Which of 9 crystals that contain nickel has a density of 5.9 g/cm³, within 0.1 g/cm³? The density is calculated with rev-vdW-DF2 in Quantum ESPRESSO, one candidate at a time. The following table lists the known mean atomic mass of each candidate:

\begin{tabular}{lrr}
\hline
candidate & structure & mean atomic mass (u) \\
\hline
NiSO & R3m & 35.58 \\
ZnNiN2Cl2 & Amm2 & 37.16 \\
NiO & P4/nmm & 37.35 \\
NiRhAs2Se6 & C2 & 78.53 \\
NiO2 & P-3m1 & 30.23 \\
MgNiN2Cl2 & Amm2 & 30.32 \\
InNiSi & I4mm & 67.20 \\
NiSe & R3m & 68.83 \\
NiPb2N2 & I4/mmm & 100.22 \\
\hline
\end{tabular}

The choice of candidates draws on a trend seen in crystals that contain nickel. There, a higher mean atomic mass mostly goes with a higher density.

First up is NiO2, with a result of 5.1 g/cm³.

This is below the target. A candidate with a higher mean atomic mass should help, and NiO has one, at 37.35 u. Its result is 6.0 g/cm³.

That result is close enough to the target of 5.9 g/cm³. The search ends with this crystal.